Goal: find the biaxial strain in the (10-10) plane at which the volume per atom of Co4NiSi10 (R-3m) reaches 12.60 Å³, within 0.02 Å³. Calculations with LDA in the unnamed plane-wave code. We can compute at 0, +0.8, +1.6 and +2.4 %, and at no setting in between.

The starting run, at 0 %, yields 12.28 Å³.
Current result: too low. Because stretching a crystal usually gives it more volume, +1.6 % is the setting to try next. The run gives 12.50 Å³.
The last two runs put the target at about +2.33 % on a straight line. The closest setting, +2.4 %, gives 12.61 Å³.
That meets the target of 12.60 Å³ within tolerance. Search closed after three runs.

All runs described above are listed below in the order they were made.

<table>
<tr><th>strain (%)</th><th>volume per atom (Å³)</th></tr>
<tr><td>0</td><td>12.28</td></tr>
<tr><td>1.6</td><td>12.50</td></tr>
<tr><td>2.4</td><td>12.61</td></tr>
</table>